# Screen of crystals that contain lithium by entropy at 298 K

Using PBEsol in VASP 6.6.1, the entropy at 298 K is calculated candidate by candidate until one of the 11 crystals that contain lithium comes within 0.5 J/(K·mol of atoms) of 29.1 J/(K·mol of atoms).

From earlier calculations, the candidates have the following values of the volume per atom.

```
candidate      structure  volume per atom (Å³)
Li2MgAg3           P-3m1                16.033
Li2AgPb            F-43m                18.205
LiZn               Fd-3m                13.904
Li2Zn2AsP          P-4m2                16.070
Li2ZnCdAs2         P-4m2                18.568
LiCdBi      half-Heusler                26.216
Na3LiTe2           Pn-3m                29.785
LiMgAs      half-Heusler                19.415
LiAg2Si          Heusler                14.694
Li3AuO             Pm-3m                11.922
LiIn2Ir          Heusler                16.744
```

The choice of candidates follows a pattern seen in earlier results for crystals that contain lithium: a larger volume per atom mostly comes with a higher entropy at 298 K. The first candidate is LiCdBi, and its entropy at 298 K comes out as 43.7 J/(K·mol of atoms). That is too high, so a crystal with a smaller volume per atom comes next: LiZn, with 13.904 Å³. It gives 28.9 J/(K·mol of atoms). Here the search is complete. This is the crystal that matches 29.1 J/(K·mol of atoms).